Calculations with PET-OMat-S in UPET serve to locate the strain along [001] under uniaxial stress at which Ge3Sn3N8 (Pm) reaches a uniaxial stress of 2.020 GPa, within 0.200 GPa. Runs are possible at -2, -1, +1 and +2 % only, so the answer has to be one of these settings.

A first run is made at −2 % and gives −1.875 GPa. With the value too low, the choice of the next setting follows from the fact that more stretching needs more tensile stress. It is +1 %, with a result of 0.863 GPa. The last two runs, joined by a straight line, point to about +2.3 %. The run is made at +2 %, the nearest available setting, with a result of 2.003 GPa. With this value inside the tolerance, the search stops after three runs.